Calculations with PBEsol in VASP are used to search 14 crystals that contain bismuth for a maximum zone-centre phonon frequency without LO shift of 821 cm⁻¹, within 30 cm⁻¹. One candidate is calculated at a time.

Earlier calculations provide the mean nearest-neighbour distance for each candidate. These values are given in the following table.

| candidate | structure | mean nearest-neighbour distance (Å) |
|---|---|---|
| Al3GaBiAs3 | R3m | 2.49 |
| Li2TlBiCl6 | Fm-3m | 2.96 |
| LuSc2BiO6 | P4/mmm | 2.15 |
| CuAgBi2O4 | P-6m2 | 2.03 |
| Bi4Te3 | R-3m | 3.09 |
| YPtBi | half-Heusler | 2.88 |
| B6Bi | R-3m | 1.82 |
| LiBiF6 | R-3 | 2.02 |
| Ag2HgBi | F-43m | 3.04 |
| LaAl2BiO6 | R32 | 2.01 |
| TaSn2BiO6 | Fm-3m | 2.21 |
| MgBi | WC type | 3.13 |
| Al2In2Bi3P | Pmm2 | 2.62 |
| Sr2TaBiO6 | Pmm2 | 2.09 |

For crystals that contain bismuth, earlier results indicate that the maximum zone-centre phonon frequency without LO shift is mostly lower where the mean nearest-neighbour distance is larger. This trend is used to select the next candidate.

The first candidate is MgBi, whose maximum zone-centre phonon frequency without LO shift comes out as 201 cm⁻¹.

To raise the result, the next crystal has a smaller mean nearest-neighbour distance: LuSc2BiO6, at 2.15 Å. Its calculation gives 796 cm⁻¹.

This crystal matches the target of 821 cm⁻¹ within the tolerance. The search ends after two runs.